Volume per atom of AlCu (P-1) as a function of strain along [001] under uniaxial stress

At which strain along [001] under uniaxial stress does the volume per atom of AlCu (P-1) come to 13.61 Å³, within 0.01 Å³? Calculations with r2SCAN in VASP are used to answer this. The available settings are limited to -2, -1, 0, +1 and +2 %.

At 0 %, the first calculation gives 13.67 Å³.
The value so far is too high. Since stretching a crystal usually gives it more volume, the next setting is -1 %, which gives 13.61 Å³.
This meets the target within the tolerance. The search ends after two runs.